# Determination of the biaxial strain in the (111) plane at which LaAlO3 (cubic perovskite) attains a given maximum zone-centre phonon frequency without LO shift

Calculations with PET-MAD-S 1.6 in UPET 0.3.1 are used to determine the biaxial strain in the (111) plane at which the maximum zone-centre phonon frequency without LO shift of LaAlO3 (cubic perovskite) equals 602.05 cm⁻¹, within 4.00 cm⁻¹. The settings at which a calculation may be performed are restricted to 0, +1.5, +3 and +4.5 %.

A starting value of 652.69 cm⁻¹ is obtained at 0 %. A result that is too high was obtained at the extreme setting used first. Hence only the settings on the remaining side need be considered. With +1.5 %, the value 627.24 cm⁻¹ is found. A straight-line estimate from the last two runs gives approximately +3.0 %. The nearest possible setting, +3 %, is taken, and a value of 603.35 cm⁻¹ results. This is within the tolerance, and the search is ended.